Calculations with PBE in VASP 6.6.1 determine which biaxial strain in the (111) plane brings the volume per atom of AlCuRu (half-Heusler) to 15.38 Å³, within 0.02 Å³. Only the settings -3, -1.5, 0, +1.5 and +3 % are accessible to the calculations.

At 0 %, the first calculation yields 15.25 Å³. The current value is too low. Since stretching a crystal usually gives it more volume, the next run moves to +1.5 %, which gives 15.33 Å³.

A straight line through the last two runs reaches the target at about +2.4 %. The nearest available setting is +3 %, which gives 15.39 Å³. The target is met at +3 %, with 15.39 Å³, after three runs.